To find which of 12 crystals of space group Imm2 that contain oxygen has a Young's modulus of 86.4 GPa within 7.0 GPa, we run MACE-MPA-0 calculations in MACE 0.3.16, one candidate at a time. The volume per atom of every candidate is already known from earlier calculations. The table below collects these values.

| candidate | volume per atom (Å³) |
|---|---|
| NbVO4 | 18.973 |
| Mg2GeH2O5 | 12.808 |
| LiLaRu2O6 | 11.657 |
| HfTi2TaO8 | 11.617 |
| TaNbCr2O8 | 11.319 |
| In4AgAu3O8 | 15.583 |
| MgZn2CdGe2O8 | 11.571 |
| ZrSiGeSnO8 | 10.938 |
| LuYAl2O6 | 10.246 |
| ScTa2VO8 | 11.894 |
| Mg2Zn2CoO5 | 9.996 |
| Mg2Zn2CdO5 | 13.147 |

Among crystals of space group Imm2 that contain oxygen, earlier results indicate that the volume per atom and the Young's modulus tend to move in opposite directions. This is used to guide the choice. Starting with MgZn2CdGe2O8, the calculation gives 141.9 GPa. Too high, so a larger volume per atom is called for. The next choice is Mg2Zn2CdO5, at 13.147 Å³, and it yields 98.2 GPa. The last result is too high, which points to a crystal with a larger volume per atom. For In4AgAu3O8, with 15.583 Å³, we get 96.3 GPa. With the result above the target, we try NbVO4, whose volume per atom of 18.973 Å³ is larger. Its result is 56.3 GPa. The search ended without a match. Going by the results so far and the rule that guided the search, the wanted crystal should have a volume per atom between 15.583 Å³ and 18.973 Å³, but none of the untried candidates falls in that range. The closest result was that of In4AgAu3O8, at 96.3 GPa.